Sought: the share of Ge replaced by C at which the lattice parameter a of Si5Ge6Pb (Cm) reaches 14.0012 Å, within 0.2000 Å. This is answered by calculations with r2SCAN in VASP. No settings other than 0, 33.3, 50, 83.3 and 100 % are available for runs.

At 0 %, the first result is 17.5021 Å. The result from the first run, made at one end of the settings, is too high. The search is thus confined to one side, and 33.3 % follows. The value obtained is 16.4193 Å. The direction was right, the step too short. The next run, at 50 %, gives 15.9760 Å. Not far enough yet. Continuing in the same direction, the run at 100 % gives 13.9101 Å. This is within the tolerance of the target, and the search ends. Exactly 14.0012 Å would be expected at about 97.8 %, interpolating between runs.